We look for the biaxial strain in the (001) plane that gives Ba2TaFeO6 (P4/mmm) a mean nearest-neighbour distance of 2.1420 Å, within 0.0010 Å, using PBEsol calculations in VASP 6.6.1. You may choose from -1.6, -0.8, 0, +0.8 and +1.6 %, and no other settings are possible.

A first calculation at 0 % yields 2.1327 Å. So far the result is too low, and it is known that stretching a crystal usually moves its atoms apart. The search therefore continues with +1.6 % and obtains 2.1458 Å.

Taking a straight line through the last two points, the target falls at about +1.14 %. Running at the nearest setting, +0.8 %, gives 2.1392 Å. Since 2.1420 Å lies between the results for the adjacent settings +0.8 % and +1.6 %, and neither is within the tolerance, no available setting fits. The best we can report is +0.8 %, giving 2.1392 Å. Linear interpolation between the two suggests about +1.14 %.